Task: find which of 10 crystals that contain yttrium had a band gap of 1.1 eV, within 0.1 eV. The band gap was calculated with WC in FLEUR, one candidate at a time. The calculations started from structures already relaxed with PBEsol.

Candidates, with their mean atomic mass already known:

| candidate | mean atomic mass (u) |
|---|---|
| YScInN3 (Imm2) | 48.45 |
| YPd3 (Cu3Au type) | 102.04 |
| LuYHg6 (R-3m) | 183.43 |
| Y2Ge2O7 (Fd-3m) | 39.55 |
| LaYGa2O6 (I-42m) | 46.33 |
| Li2LuYF8 (I-4) | 35.81 |
| YSc3Al3N7 (R3m) | 28.77 |
| Y2AlN3 (P-3m1) | 41.14 |
| YGaN2 (P-6m2) | 46.66 |
| YAl2Ru3 (P6/mmm) | 74.35 |

For crystals that contain yttrium, earlier results showed mean atomic mass and band gap moving in opposite directions: where the mean atomic mass was higher, the band gap was mostly smaller. The candidates were chosen accordingly.

Run 1 was on LaYGa2O6. The band gap came to 3.7 eV.

Above target, so the search went to YPd3, whose mean atomic mass of 102.04 u is higher. Result: 0.0 eV.

From a straight line through the last two points, the target lay at a mean atomic mass of about 85.48 u. YAl2Ru3, at 74.35 u, was the closest match left, and it gave 0.0 eV.

Result too low. Moved to a lower mean atomic mass with YScInN3 (48.45 u): 1.1 eV.

Its result lay within the tolerance, so this was the crystal looked for. The search ended after four runs.